Screening of crystals that contain selenium for a given minimum direct gap

The question is which of 12 crystals that contain selenium has a minimum direct gap of 1.011 eV, within 0.080 eV. The minimum direct gap is calculated for one candidate at a time with LDA in Elk 10.4.9. The crystal structures had been relaxed with PBEsol beforehand. For all candidates, the mean atomic mass is available beforehand, as listed below.

```
candidate            mean atomic mass (u)
ZnCd5Se4S2 (P3m1)                      84
Zn3HgSe2S2 (P3m1)                      77
BaSe (rock salt)                      108
K2Se (antifluorite)                    52
ZnCdSeS (P3m1)                         72
MgSe (wurtzite)                        52
Na3CaYSe4 (P-43m)                      57
ZrPbSeO2 (P4/mmm)                      82
PbSe (rock salt)                      143
MgCd2Se3 (P3m1)                        81
Ge3TeSeS (Cm)                          76
Y2Se3 (P-3m1)                          83
```

For crystals that contain selenium, the minimum direct gap is mostly smaller where the mean atomic mass is higher, according to earlier results. This relation informs the selection.

The first calculation concerns MgSe. Its minimum direct gap comes out at 2.398 eV. As the value is too high, a candidate with a higher mean atomic mass is selected, namely ZnCd5Se4S2, with 84 u. Its result is 0.439 eV. From the last two results, a straight line gives a mean atomic mass of about 75 u as the estimate for the target. The candidate closest to it among those remaining is Ge3TeSeS (76 u), for which the calculation gives 0.355 eV. The value for Ge3TeSeS lies further from the target than before, although the rule of thumb suggested otherwise. Factors other than the mean atomic mass therefore play a role. The search is continued. To bring the result up, a candidate with a lower mean atomic mass is needed. The next calculation is for Na3CaYSe4, with a mean atomic mass of 57 u, and gives 2.549 eV. Joining the last two results by a straight line places the target near a mean atomic mass of 70 u. Among the candidates left, ZnCdSeS (72 u) is the closest, and its calculation yields 0.977 eV. This satisfies the tolerance, so the crystal is the one sought. The search required five runs in total.